Among 9 films that contain indium, we search for one with an electron affinity of 3.993 eV, within 0.050 eV, calculating each candidate in turn with vdW-DF-C09 in SIESTA 5.4.2. A prior relaxation with PBEsol fixes the crystal structures used here.

From earlier calculations, the band gap of each candidate is known. The values are as follows.

```
candidate       crystal structure    film  band gap (eV)
GaIn2As3(010)                  Cc   6.3 Å            0.3
In2O3(100)                   Pbcn  11.9 Å            1.0
GaIn2AsP2(010)               Imm2  18.4 Å            0.9
RbInS2(110)                 I-42d   7.8 Å            2.1
AlInCu2O4(010)               C2/m   6.1 Å            0.5
GaInSbN(11-20)               P3m1   3.9 Å            1.4
Sc3In2N5(110)              I4/mmm   4.5 Å            0.6
InBAsP(11-20)                P3m1   7.4 Å            0.8
GaInO3(0001)                  R-3   4.7 Å            1.4
```

Earlier data on films that contain indium suggest that the band gap and the electron affinity move apart: a larger band gap mostly comes with a smaller electron affinity. The choice of candidates follows this.

The search starts with In2O3(100). Its electron affinity is 4.963 eV. That is too high, so we pick a crystal with a larger band gap: GaInO3(0001), with 1.4 eV. It gives 4.027 eV. The result meets the target of 3.993 eV, so this crystal is the answer.